The biaxial strain in the (010) plane is varied for Ge2SeS (Pmn2_1). The aim is a density of 4.83 g/cm³, with a tolerance of 0.01 g/cm³. VASP 6.6.1 computes each run with r2SCAN+rVV10. We can run the calculation at -0.8, 0, +0.8 and +1.6 %, and at no other setting.

At 0 %, the first run yields 4.76 g/cm³. The value so far is too low. We know that stretching a crystal usually lowers its density. The next setting is therefore -0.8 %. It gives 4.83 g/cm³. This matches the target of 4.83 g/cm³ within the tolerance. The search ends after two runs.